### Search among crystals that contain tantalum for a target formation energy

Calculations with PBE in Quantum ESPRESSO are made for one candidate after another, to find which of 13 crystals that contain tantalum has a formation energy of -0.883 eV/atom within 0.100 eV/atom. The mean atomic mass is already known for each candidate and is listed below.

\begin{tabular}{lrr}
\hline
candidate & structure & mean atomic mass (u) \\
\hline
NaTaO3 & R3c & 50 \\
Li2TaNbO6 & P4/m & 38 \\
Ta5NbN6 & Imm2 & 90 \\
Ta2VSi6 & C222 & 65 \\
HfTa3O8 & Immm & 71 \\
Ta5WC2N4 & Cm & 97 \\
ZrTaC2 & P2/m & 74 \\
TaNO & P2\_1/c & 70 \\
Ta3Nb & Fm-3m & 159 \\
Ta2VN3 & P-6 & 76 \\
ZrTaMo & Cmmm & 123 \\
ScTaPb2O6 & Amm2 & 74 \\
TaNbSb2 & Imm2 & 129 \\
\hline
\end{tabular}

For crystals that contain tantalum, previous results indicate that the formation energy is mostly higher where the mean atomic mass is higher. Candidates are chosen accordingly. The search begins with Ta2VN3. Its formation energy is calculated as -1.080 eV/atom. As the value is below the target, Ta5NbN6 is tried next, having a higher mean atomic mass (90 u). It yields -1.184 eV/atom. Contrary to expectation, the result for Ta5NbN6 moved away from the target. This shows that the mean atomic mass alone is not decisive. The search proceeds. As the value is below the target, Ta5WC2N4 is tried next, having a higher mean atomic mass (97 u). It yields -0.856 eV/atom. This matches the target of -0.883 eV/atom within the tolerance, so the search is complete.